Using Quantum ESPRESSO with PBE, runs for MnZnAlCu (P4mm) at different values of pressure are made until the Fermi velocity comes within 0.010 ×10⁵ m/s of 4.509 ×10⁵ m/s. Of all possible settings, only 0, 4, 8 and 12 GPa can be used in a run.

First run at 0 GPa: 4.637 ×10⁵ m/s. With the starting run at the edge of the range and its value too high, all remaining candidates lie on one side. Result for 8 GPa: 4.429 ×10⁵ m/s. A straight line through the last two runs reaches the target near 4.9 GPa. The nearest available setting is 4 GPa, which gives 4.512 ×10⁵ m/s. That is within tolerance, so the search stops here.